The task: find the biaxial strain in the (010) plane at which SiGeO4 (P2_1/c) has a band gap of 2.422 eV, to within 0.050 eV. Each run is a PBE calculation in VASP 6.6.1. Keep in mind that runs can be done at -2.4, -1.2, 0, +1.2 and +2.4 % and nowhere in between.

A first run at 0 % gives 2.646 eV. The value is too high. With only one run we cannot yet tell which direction lowers it, so a second run follows at −2.4 %: 3.166 eV.

From the last two runs, a linear estimate puts the target at about +1.0 %. At +1.2 %, the nearest available setting, the result is 2.432 eV. This meets the target within the tolerance, and the search ends.